# Screening crystals of space group P-42m that contain phosphorus for a target density

Which of 13 crystals of space group P-42m that contain phosphorus has a density of 5.36 g/cm³, within 0.08 g/cm³? The density is calculated with r2SCAN in VASP, one candidate at a time.

Each candidate is listed below with its mean atomic mass, which is already known.

| candidate | mean atomic mass (u) |
|---|---|
| MgZn2As2P4 | 47.65 |
| AlGa2InP4 | 50.64 |
| Al4SbAsP2 | 45.82 |
| In4SbAs2P | 95.23 |
| AlIn7P8 | 67.41 |
| Mg3Sb2As2P2 | 58.69 |
| Al4SbAs2P | 51.31 |
| Ga4Sb2AsP | 78.54 |
| Mg2ZnAs2P4 | 43.08 |
| In4SbAsP2 | 89.74 |
| Ga4SbAs2P | 72.68 |
| AlGaIn2P4 | 56.28 |
| Ga4SbAsP2 | 67.19 |

Among crystals of space group P-42m that contain phosphorus, those with a higher mean atomic mass have mostly had a higher density in earlier results, and the search uses this as a guide.

Candidate 1 is Ga4Sb2AsP, and the result is 5.22 g/cm³. The result is too low. The next candidate, In4SbAsP2, has a higher mean atomic mass (89.74 u) and gives 5.20 g/cm³. Contrary to expectation, In4SbAsP2 gave a result further from the target, so the mean atomic mass is not the sole determinant. The search proceeds. Since the value falls short of the target, a crystal with a higher mean atomic mass is chosen next. This is In4SbAs2P, at 95.23 u, which gives 5.38 g/cm³. This lies inside the tolerance, which identifies this crystal as the one sought.